**Finding the biaxial strain in the (100) plane that gives PtSnS4 (P2/m) a target volume per atom**

The task is to find the biaxial strain in the (100) plane that gives PtSnS4 (P2/m) a volume per atom of 19.782 Å³, to within 0.020 Å³. The runs use PBE+D3(BJ) in GPAW. Calculations are available only at the following settings: -2, -1, 0, +1 and +2 %.

Starting at 0 %, the run gives 19.982 Å³. The value so far is too high. Since stretching a crystal usually gives it more volume, the next run moves to -1 %, which gives 19.885 Å³. Drawing a straight line through the last two results puts the target near -2.1 %. At the nearest setting, -2 %, the result is 19.769 Å³. This meets the target: at -2 % the value is 19.769 Å³, after three runs.